Using ABINIT 10.8.3 with PBE, runs at several settings were made to find the strain along [001] under uniaxial stress at which the volume per atom of SnPb2S3 (I4/mmm) is 26.32 Å³, within 0.03 Å³. Only the settings -1.5, -0.75, 0, +0.75 and +1.5 % were available for the runs.

Starting at −1.5 %, the calculation returns 26.17 Å³. It is known that stretching a crystal usually gives it more volume. As the current value was too low, this pointed towards −0.75 %, and that run returned 26.33 Å³. This meets the target of 26.32 Å³ within the tolerance, which brought the search to an end.